# Which of the crystals of space group R-3m has the required Fermi velocity

In this exercise, the Fermi velocity of 11 crystals of space group R-3m is calculated candidate by candidate with revTPSS in VASP 6.6.1, until one is found at 3.337 ×10⁵ m/s within 0.100 ×10⁵ m/s. Before these calculations, the structures were relaxed with a different method, PBE. The table below gives the mean atomic mass of every candidate, which is known beforehand.

```
candidate  mean atomic mass (u)
FeCo                         57
NiRu                         80
CuPt                        129
CuAuO2                       73
CoPd                         83
FePd                         81
HgSnSe2                     119
NiCu                         61
In2CO                        64
FeNi                         57
FePt                        125
```

Among crystals of space group R-3m, a higher mean atomic mass has mostly gone together with a higher Fermi velocity in earlier results. We use this tendency to choose among the candidates.

For HgSnSe2, the first candidate, the Fermi velocity is found to be 6.171 ×10⁵ m/s. Too high a value calls for a lower mean atomic mass. The next candidate is NiCu, at 61 u, and it yields 3.350 ×10⁵ m/s. The value is within the tolerance of the target, and this crystal is the one sought.